## Searching crystals of space group Pm-3m that contain sulfur for a chosen band gap

Calculations with r2SCAN in VASP are used to find which of 9 crystals of space group Pm-3m that contain sulfur has a band gap of 1.8 eV. Candidates are taken one by one, and a deviation of up to 0.1 eV is accepted. Before these calculations, the structures had been relaxed with PBEsol. The mean atomic mass is already known for every candidate:

```json
[
  {"candidate": "Sn4SeS3", "mean atomic mass (u)": 81},
  {"candidate": "BaMg3S4", "mean atomic mass (u)": 42},
  {"candidate": "Ba3GeS4", "mean atomic mass (u)": 77},
  {"candidate": "Ba3MgS4", "mean atomic mass (u)": 71},
  {"candidate": "Ge4SeS3", "mean atomic mass (u)": 58},
  {"candidate": "Zn4SO3", "mean atomic mass (u)": 43},
  {"candidate": "Li8S3O", "mean atomic mass (u)": 14},
  {"candidate": "Cd4SeS3", "mean atomic mass (u)": 78},
  {"candidate": "Pb4SeS3", "mean atomic mass (u)": 125}
]
```

Earlier results for crystals of space group Pm-3m that contain sulfur show that those with a higher mean atomic mass mostly have a smaller band gap. This guides the choice of the next candidate.

The search starts with Zn4SO3, which gives 1.5 eV. The result is below the target. A crystal with a lower mean atomic mass is next, BaMg3S4 at 42 u, and it gives 1.8 eV. This is the crystal the search was aiming for.